To determine the biaxial strain in the (10-10) plane at which InGaZnO4 (R3m) attains a phonon-limited electron mobility at 300 K of 322.20 cm²/(V s), within 0.40 cm²/(V s), a series of r2SCAN calculations was carried out in VASP. The mobility also draws on other calculations: HSE06 bands from VASP, and GGA electron–phonon couplings from Quantum ESPRESSO. Calculations are available only at -1, -0.5, 0, +0.5 and +1 %, so the search is confined to these settings.

The first calculation, at 0 %, gives 329.16 cm²/(V s). The result lies above the target. To find out which way to go, a further run at +0.5 % was performed, which gives 330.50 cm²/(V s). The previous step went the wrong way, so the setting was moved in the opposite direction, to -0.5 %, where the value is 328.17 cm²/(V s). A further step in the same direction, to -1 %, yields 322.33 cm²/(V s). This is close enough to the target of 322.20 cm²/(V s), and the search ended after four runs.